At which pressure does the maximum zone-centre phonon frequency without LO shift of MgZn (CsCl type) reach 256.4 cm⁻¹, within 2.0 cm⁻¹? Calculations with PBEsol in Quantum ESPRESSO answer this. Results can be obtained at 0, 2.5, 5 and 7.5 GPa only.

The first run, at 0 GPa, gives 216.9 cm⁻¹. The first run used an end setting. Its result is too low. So the remaining candidates all lie on one side. The run at 2.5 GPa comes next. It yields 232.3 cm⁻¹. A linear estimate from the last two runs puts the target at about 6.4 GPa. The closest setting on offer is 7.5 GPa. It gives 257.8 cm⁻¹. This is within the tolerance. The search ends.